Which of 13 crystals of three elements has a Debye temperature of 681.64 K, within 10.00 K? The Debye temperature is calculated for one candidate at a time, with MACE-MPA-0 in MACE 0.3.16.

Earlier calculations give the volume per atom of each candidate. The table below lists them.

| candidate | volume per atom (Å³) |
|---|---|
| Ta4Nb2O15 (Cm) | 13.4 |
| Pb6Te5Se (P-3m1) | 34.5 |
| HfVO4 (I4_1md) | 11.6 |
| NiSbO3 (R3) | 12.2 |
| Li2LaSn (Heusler) | 21.5 |
| RhIrW6 (Pm-3) | 15.3 |
| Ti7CoSi8 (Pm) | 14.3 |
| Ba3Sc2O6 (I4/mmm) | 17.3 |
| Ni2PdPt (P4mm) | 13.4 |
| FeNi4Pt3 (I4/mmm) | 13.1 |
| LuYO3 (P3m1) | 13.3 |
| Be3CoO4 (Amm2) | 8.5 |
| Ca4SnAs (I4mm) | 30.3 |

Earlier results for crystals of three elements show that those with a larger volume per atom mostly have a lower Debye temperature. This trend guided the choice of candidates.

First, RhIrW6 is tried. It gives a Debye temperature of 318.02 K. This is too low. A crystal with a smaller volume per atom is next. This is Be3CoO4, with a volume per atom of 8.5 Å³. It gives 675.13 K. The crystal meets the condition. The search took two runs.